At which strain along [0001] under uniaxial stress does the minimum optical phonon frequency of HfB2 (P6/mmm) come to 458 cm⁻¹, within 2 cm⁻¹? We answer this with PET-OMat-S calculations in UPET. The workflow supports runs at -3, -1.5, 0, +1.5 and +3 % and at no other settings.

We start at 0 %, which gives 438 cm⁻¹.

The result is too low, and with just one run the direction is unclear. We therefore try +3 %, which gives 416 cm⁻¹.

Following a straight line through the last two runs, the target falls at about -2.7 %. So the next run is at -3 %, the nearest available setting, giving 458 cm⁻¹.

That is within the tolerance, so the search stops here.